For TiSi2 (Fddd), the biaxial strain in the (001) plane is changed until the in-plane stress comes to 7.0 GPa, within 0.8 GPa. Method: PBE. Program: the unnamed code. Runs are available only at -2.4, -1.2, +1.2 and +2.4 %.

At +1.2 %, the first run gives 3.5 GPa.

The value is too low, and more stretching needs more tensile stress. So +2.4 % comes next. It gives 6.5 GPa.

This is within the tolerance. The search ends.